# Looking through crystals of space group P4/mmm for a given effective electron mass

Let's find which of 10 crystals of space group P4/mmm reaches an effective electron mass of 0.48 mₑ, within 0.02 mₑ. The effective electron mass of each candidate comes from PBEsol in Quantum ESPRESSO, one at a time.

From earlier calculations, we already know the band gap of each candidate:

<table>
<tr><th>candidate</th><th>band gap (eV)</th></tr>
<tr><td>Ba3TiSn2O9</td><td>1.56</td></tr>
<tr><td>CsRbSn2Cl6</td><td>0.54</td></tr>
<tr><td>Ca2SO</td><td>2.19</td></tr>
<tr><td>SrTi2GeO6</td><td>1.99</td></tr>
<tr><td>BaNa4S2Cl2</td><td>2.24</td></tr>
<tr><td>Na4SeS</td><td>2.17</td></tr>
<tr><td>BaSrZr2O6</td><td>3.23</td></tr>
<tr><td>Na2SnPbI6</td><td>0.51</td></tr>
<tr><td>LaScAl2O6</td><td>1.98</td></tr>
<tr><td>Mg2SeS</td><td>2.12</td></tr>
</table>

Earlier results for crystals of space group P4/mmm show that those with a larger band gap mostly have a larger effective electron mass. That gives us a way to choose the next candidate.

For the first run we take Na2SnPbI6 and get 0.10 mₑ. Too low. We go to a larger band gap and take Mg2SeS, whose band gap is 2.12 eV. That gives 0.31 mₑ. The result is below the target, so we pick a crystal with a larger band gap, namely BaSrZr2O6 at 3.23 eV, and get 0.49 mₑ. This result falls within the tolerance, which makes this crystal the one being looked for.